Adjustment of pressure to set the mean nearest-neighbour distance of TaN (WC type)

The aim was to find the pressure at which the mean nearest-neighbour distance of TaN (WC type) reached 2.200 Å, within 0.001 Å. This was answered with PBEsol calculations in VASP. The set of settings was fixed in advance at 0, 3, 6, 9 and 12 GPa, so runs could be made at these values only.

The search began at 0 GPa, which gave 2.218 Å.
The value so far was too high. Since pressure usually brings the atoms closer together, the next run used 6 GPa, which gave 2.206 Å.
A linear estimate from the last two runs put the target at about 9.0 GPa. The run was made at 9 GPa, the nearest available, and gave 2.201 Å.
With this the target was reached within the tolerance. The search took three runs in total.